Step by step: screening crystals that contain fluorine for their band gap

Our question: among 12 crystals that contain fluorine, which one has a band gap of 3.53 eV, to within 0.30 eV? Each candidate is calculated separately with TPSS in Quantum ESPRESSO. The geometry of each crystal comes from an earlier relaxation with PBE, a separate method. Each candidate's mean atomic mass is known in advance and appears in the table.

```
candidate,mean atomic mass (u)
AgF (rock salt),63.43
CaMgF4 (Cmmm),23.40
BaBrF (P4/nmm),78.74
Rb2CdHgF6 (Fm-3m),59.79
CsCaF3 (cubic perovskite),46.00
LiF (rock salt),12.97
Ba2MgF6 (P-3m1),45.88
RbCdF3 (cubic perovskite),50.97
NaF (rock salt),20.99
MgZnF4 (Cmmm),27.61
ZrNbF6 (Fm-3m),37.26
Ca2MgF6 (P-3m1),24.27
```

When we look at earlier results for crystals that contain fluorine, a higher mean atomic mass tends to go with a smaller band gap. That gives us a sensible way to choose.

1. We start with LiF. The calculation gives 9.16 eV.
2. We are above the target, so we go to RbCdF3, whose mean atomic mass of 50.97 u is higher. This gives 3.52 eV.

This lies within the tolerance, so the search ends with this crystal.